Determination of the biaxial strain in the (0001) plane that gives ZnCdHg2Te2S2 (P3m1) a specified mean nearest-neighbour distance

The task is to determine the biaxial strain in the (0001) plane at which the mean nearest-neighbour distance of ZnCdHg2Te2S2 (P3m1) reaches 2.537 Å, within 0.001 Å. This is addressed by calculations with Stillinger-Weber in LAMMPS 22 Jul 2025. Calculations are available only at the following settings: -2, -1, 0, +1 and +2 %.

The starting point is +1 %. The result there is 2.544 Å. The value so far is too high. Since stretching a crystal usually moves its atoms apart, the next run uses −1 %, which gives 2.531 Å.

Using a linear estimate from the last two runs, the target lies at about −0.1 %. The nearest available setting, 0 %, gives 2.537 Å. This is within the tolerance of the target, and the search ends.

The runs described above are listed below in the order in which they were made.

| strain (%) | mean nearest-neighbour distance (Å) |
|---|---|
| 1 | 2.544 |
| −1 | 2.531 |
| 0 | 2.537 |